To find which of 9 films that contain tin reached a surface energy of 1.534 J/m², within 0.030 J/m², candidates were calculated singly with MACE-MPA-0 in MACE. Earlier calculations had already given the mean nearest-neighbour distance of each candidate, as listed below.

```
candidate,crystal structure,film,mean nearest-neighbour distance (Å)
MgSn2O5(001),Cmcm,15.3 Å,2.02
Si2Ge2SnC(100),Imm2,5.4 Å,2.17
Ni3Sn(100),Pmmn,4.3 Å,2.53
SnGeSiC(11-20),P3m1,7.4 Å,2.05
Ti2NiSn(100),Ama2,6.8 Å,2.60
Ca2SnO4(010),Pbam,4.8 Å,2.13
SnAs(110),rock salt,6.1 Å,2.83
Ni2AuSn(001),Cmcm,6.4 Å,2.61
ZnFeNiSn(110),P4mm,8.6 Å,2.55
```

Earlier results for films that contain tin showed that those with a larger mean nearest-neighbour distance mostly had a lower surface energy, and this guided the choice.

1. The calculation for Ni2AuSn(001), the first candidate, gave 1.031 J/m².
2. The value was too low, pointing to a smaller mean nearest-neighbour distance. The next candidate, Si2Ge2SnC(100) with 2.17 Å, gave 0.609 J/m².
3. The value for Si2Ge2SnC(100) ended up further from the target, so the mean nearest-neighbour distance evidently did not settle everything. The search proceeded. With the result too low, the next pick was MgSn2O5(001), whose mean nearest-neighbour distance was smaller at 2.02 Å. It gave 1.552 J/m².

This crystal met the target, and the search ended there.